Among 14 crystals that contain silicon, the one with a volume per atom of 21.4 Å³, within 0.5 Å³, was sought. The volume per atom was calculated for one candidate at a time at the r2SCAN level with VASP.

The mean atomic mass of each candidate, which is already known, is listed in the following table.

| candidate | mean atomic mass (u) |
|---|---|
| MgSi2B2 (Pnnm) | 20 |
| Si7PbC8 (P3m1) | 31 |
| Ti2WSiO8 (Pm) | 36 |
| Si12Ge3Sn (R3m) | 42 |
| NbRuSi (half-Heusler) | 74 |
| ZrTi3Si2Ge2 (Pm) | 55 |
| Si4Ge2Sn3C5 (Cm) | 48 |
| NbSi4C5 (R3m) | 27 |
| NiSi2 (I4/mmm) | 38 |
| HfSiGe2O8 (Pmmm) | 40 |
| Ti4IrW3Si8 (Pm) | 72 |
| Co3NiSi8 (Cmmm) | 38 |
| ZnCuAgSiSe4 (I-4) | 73 |
| SrSi2 (I4_1/amd) | 48 |

Earlier results for crystals that contain silicon show that those with a higher mean atomic mass mostly have a larger volume per atom. This trend was used to guide the choice of candidates.

For SrSi2, the first candidate, the volume per atom was calculated as 22.8 Å³.

As the value was too high, Si12Ge3Sn was taken next because of its lower mean atomic mass of 42 u. A value of 21.4 Å³ was obtained.

This crystal is therefore the one that was sought, and the search was ended.